Band gap across crystals of space group Imm2: a screening study

This search covers 14 crystals of space group Imm2, and the aim is a band gap of 1.263 eV within 0.100 eV. Candidates are calculated one by one with r2SCAN in GPAW.

Each candidate's formation energy, known from earlier calculations, appears in the following table.

<table>
<tr><th>candidate</th><th>formation energy (eV/atom)</th></tr>
<tr><td>Zn5SeS4</td><td>-0.973</td></tr>
<tr><td>YSc2AlInN5</td><td>-1.403</td></tr>
<tr><td>HfTiPb2O6</td><td>-2.627</td></tr>
<tr><td>ZrHfSi2O8</td><td>-3.088</td></tr>
<tr><td>ScAlInN3</td><td>-1.031</td></tr>
<tr><td>TiRuMo2N2</td><td>-0.533</td></tr>
<tr><td>Hf2TaC</td><td>-0.155</td></tr>
<tr><td>Si2Ge</td><td>0.015</td></tr>
<tr><td>CoNi3RuSi10</td><td>-0.386</td></tr>
<tr><td>SiGeSn</td><td>0.104</td></tr>
<tr><td>Cu2GeS3</td><td>-0.426</td></tr>
<tr><td>HfTi2WO8</td><td>-3.047</td></tr>
<tr><td>Zr2SiGeO8</td><td>-2.864</td></tr>
<tr><td>SiGeO4</td><td>-2.247</td></tr>
</table>

The choice draws on earlier results for crystals of space group Imm2: those with a higher formation energy mostly show a smaller band gap.

1. The search opens with HfTiPb2O6, which gives 2.738 eV.
2. The value lies above the target, so the search turns to a higher formation energy and takes YSc2AlInN5, at -1.403 eV/atom. This gives 1.216 eV.

Here the search stops, since this crystal meets the target within the tolerance.